# Reaching a set uniaxial stress in Si5Ge (P3m1) by varying the strain along [11-20] under uniaxial stress

The question is which strain along [11-20] under uniaxial stress gives Si5Ge (P3m1) a uniaxial stress of 1.535 GPa, to within 0.300 GPa. I answered it with Tersoff calculations in LAMMPS 22 Jul 2025. Runs are only available at -2.4, -1.2, +1.2 and +2.4 %.

First run at -1.2 %, result -1.684 GPa. The value is too low, and since more stretching needs more tensile stress, the next run uses +1.2 %. It gives 1.707 GPa.

This hits the target: 1.707 GPa at +1.2 %, after two runs in total. For exactly 1.535 GPa, interpolation gives about +1.08 %.